The task is to find which of 15 crystals of space group I-42d has a volume per atom of 23.3 Å³, within 0.5 Å³. The volume per atom is calculated one candidate at a time with PBE+D3(BJ) in GPAW 26.7.0. The table below gives the mean atomic mass of each candidate, which was known in advance.

| candidate | mean atomic mass (u) |
|---|---|
| CdGeAs2 | 84 |
| ZnGeAs2 | 72 |
| CdSiAs2 | 73 |
| HfS2 | 81 |
| MgCdTe2 | 98 |
| SnS2 | 61 |
| AlCuS2 | 39 |
| AlCuSe2 | 62 |
| GeS2 | 46 |
| CdSnAs2 | 95 |
| SiS2 | 31 |
| AlCuTe2 | 86 |
| GaAgTe2 | 108 |
| NaS2 | 29 |
| AgInTe2 | 119 |

Earlier results for crystals of space group I-42d show that those with a higher mean atomic mass mostly have a larger volume per atom. That gives a sensible way to choose which candidate to try. The first candidate is SnS2, and its volume per atom comes out at 26.3 Å³. That is too high, so the next candidate should have a lower mean atomic mass: AlCuS2, with a mean atomic mass of 39 u. It gives 18.2 Å³. Drawing a straight line through the last two points, the target should lie near a mean atomic mass of 53 u. The closest remaining candidate is GeS2 at 46 u, which gives 23.0 Å³. This crystal is the answer, since its result is within the tolerance of the target.